Search over biaxial strain in the (100) plane for a target density of MgZnCd2O4 (Pm)

Runs with MACE-MPA-0 in MACE were carried out on MgZnCd2O4 (Pm) to find the biaxial strain in the (100) plane that gives a density of 5.532 g/cm³, within 0.005 g/cm³. Runs are possible at -1.6, -0.8, 0, +0.8 and +1.6 % and at no other settings.

A first run was made at +0.8 %, giving 5.442 g/cm³. It is known that stretching a crystal usually lowers its density. As the current value is too low, -0.8 % is chosen for the next run, and a value of 5.494 g/cm³ is obtained.

The linear estimate based on the last two runs is about -1.97 %. Since -1.6 % is the nearest available setting, it was chosen, giving 5.529 g/cm³. The result lies within the tolerance of the target, and no further runs are made. In total, three runs were required.